Which of 11 crystals of space group P2/c has a formation energy of -3.154 eV/atom, within 0.100 eV/atom? We calculate the formation energy one candidate at a time with PBE in CP2K 2026.2. For each candidate, the volume per atom from earlier calculations is as follows.

| candidate | volume per atom (Å³) |
|---|---|
| HfTiO4 | 12.8 |
| YNbO4 | 12.5 |
| TaAlO4 | 10.2 |
| ScNbO4 | 11.9 |
| SnPbP2 | 28.3 |
| ZrHfSi4 | 16.4 |
| LaSiGe | 23.4 |
| PdSn2Pb2 | 27.2 |
| NbSnO4 | 13.1 |
| GeSn | 24.5 |
| HfSnO4 | 14.2 |

Among crystals of space group P2/c, a larger volume per atom has mostly gone with a higher formation energy in earlier results. We use that to guide the choice.

Our first calculation is for LaSiGe and gives -0.628 eV/atom. The result is too high, so the next volume per atom should be smaller. ScNbO4 has 11.9 Å³. It gives -3.064 eV/atom. That matches the target of -3.154 eV/atom, and the search ends after two runs.